### Biaxial strain in the (110) plane required for a given in-plane stress of LaTe (rock salt)

The target is an in-plane stress of 1.43 GPa ± 0.10 GPa for LaTe (rock salt). The biaxial strain in the (110) plane is varied, and each setting is evaluated with WC in SIESTA. No settings other than -1.5, -0.75, +0.75 and +1.5 % are accessible in the calculations.

An initial calculation at +0.75 % resulted in 0.71 GPa.

As the result is too low and more stretching needs more tensile stress, the search was moved accordingly. With +1.5 %, 1.38 GPa was obtained.

The required value of 1.43 GPa is reproduced within the tolerance. No further settings were tried.